**Finding the strain along [001] under uniaxial stress that gives SrTiO3 (Amm2) the wanted volume per atom**

The goal is a volume per atom of 11.75 Å³ for SrTiO3 (Amm2), with a tolerance of 0.02 Å³, and the setting we vary is the strain along [001] under uniaxial stress. Each run is a PET-MAD-S 1.6 calculation in UPET. We can only run the calculation at a fixed set of settings, namely -3, -1.5, 0, +1.5 and +3 %.

So first we try −1.5 %. That gives 11.84 Å³.

The value so far is too high. We know that stretching a crystal usually gives it more volume, so the next setting should lie on the side that corrects this. That points to −3 %, which gives 11.75 Å³.

So the result falls within the tolerance, and the search is finished after two runs.